Calculations with PBEsol in VASP were made to find at which pressure the minimum optical phonon frequency of GaAlN2 (R-3m) would come to 218.79 cm⁻¹, with a tolerance of 1.00 cm⁻¹. Calculations could be performed at 0, 3, 6 and 12 GPa, and at these settings alone.

Starting at 0 GPa, the calculation gave 195.62 cm⁻¹.

A value that was too low came from the first run, which had used the outermost setting. This left settings on a single side, and the run with 3 GPa that came next gave 202.01 cm⁻¹.

A straight line through the two most recent runs met the target at roughly 10.9 GPa. Since 12 GPa was the nearest available setting, it was taken next. It gave 219.24 cm⁻¹.

This lay within the tolerance of the target, and the search ended there after three runs.